## Target band gap search in crystals of two elements

Goal: among 10 crystals of two elements, find one with a band gap of 3.22 eV within 0.20 eV. Each candidate is calculated in turn with PBE0+SOC using the unnamed code.

Listed below: the known mean atomic mass of all candidates.

| candidate | mean atomic mass (u) |
|---|---|
| GeO2 (rutile) | 34.9 |
| Sb2Te3 (tetradymite) | 125.3 |
| BaS3 (P-42_1m) | 58.4 |
| InN (wurtzite) | 64.4 |
| Ga2O3 (corundum) | 37.5 |
| LaS (rock salt) | 85.5 |
| Li2Se (antifluorite) | 31.0 |
| BAs (zinc blende) | 42.9 |
| TlI (CsCl type) | 165.6 |
| YSb (rock salt) | 105.3 |

Guiding the choice is a trend from earlier results for crystals of two elements: those with a higher mean atomic mass mostly have a smaller band gap.

For TlI, the first candidate, the band gap is 1.94 eV. That is too low, so a crystal with a lower mean atomic mass is next: Sb2Te3, whose mean atomic mass is 125.3 u. It gives 0.41 eV. Against expectation, Sb2Te3 lands further from the target. Clearly mean atomic mass alone does not decide, and the search continues. Since the result falls short of the target, BaS3 follows, with a lower mean atomic mass of 58.4 u, and yields 3.17 eV. That matches the target of 3.22 eV, so this is the crystal the search was looking for. Total: three runs.